Search among crystals that contain zinc for a crystal with a given longitudinal speed of sound

We search 12 crystals that contain zinc for a longitudinal speed of sound of 3.3 km/s, within 0.1 km/s, with one MACE-MPA-0 calculation in MACE 0.3.16 per candidate. Known values of mean atomic mass for the candidates are given below.

| candidate | mean atomic mass (u) |
|---|---|
| ZnCoTe2 (R-3m) | 95 |
| ZnCuGe2O6 (R3) | 37 |
| Zn5CdO6 (P3m1) | 45 |
| ZnCdTe2 (I-42d) | 108 |
| Ca4ZnO5 (I4/mmm) | 31 |
| ZnCuO2 (P3m1) | 40 |
| MgZn6CdO8 (Cm) | 41 |
| YZn (CsCl type) | 77 |
| V2Zn5Al (C222) | 57 |
| ZnCd4O5 (I4/mmm) | 60 |
| LiZnN (half-Heusler) | 29 |
| ZnAgP2HO7 (P-1) | 29 |

Earlier results for crystals that contain zinc show that those with a higher mean atomic mass mostly have a lower longitudinal speed of sound, which guides the choice.

The first candidate, Ca4ZnO5, gives 7.4 km/s. A higher mean atomic mass should lower the result, so ZnCdTe2 (108 u) is calculated next, giving 3.3 km/s. This result is within tolerance of the target, so this is the crystal sought.